Calculations with r2SCAN in GPAW are run on 11 crystals that contain nitrogen in turn. The aim is a density of 4.8 g/cm³. The tolerance is 0.3 g/cm³.

The table below gives the known mean atomic mass of each candidate.

| candidate | mean atomic mass (u) |
|---|---|
| CoN (zinc blende) | 36.47 |
| HfNb2CN2 (P3m1) | 67.39 |
| TiAlCN (P3m1) | 25.22 |
| NbMo3N4 (P-6m2) | 54.60 |
| ZnSiN2 (Pna2_1) | 30.37 |
| TiN (rock salt) | 30.94 |
| Zr5Hf3N8 (P-6m2) | 68.98 |
| B2PN (P-4m2) | 16.65 |
| AlB2PN2 (P3m1) | 17.93 |
| AlN (NiAs type) | 20.49 |
| Zr3W2N5 (P-6m2) | 71.14 |

Earlier results cover crystals that contain nitrogen. They show that a higher mean atomic mass mostly comes with a higher density. The workflow uses this to pick candidates.

The search starts with TiAlCN. The result is 3.8 g/cm³. This result is too low. The next candidate therefore has a higher mean atomic mass. It is TiN, with a mean atomic mass of 30.94 u. Its result is 5.4 g/cm³. From the two latest results, a linear estimate puts the target at a mean atomic mass of 28.79 u. The next candidate is ZnSiN2, whose mean atomic mass is 30.37 u. The calculation gives 4.9 g/cm³. This is the crystal the search was looking for. It was found after three runs.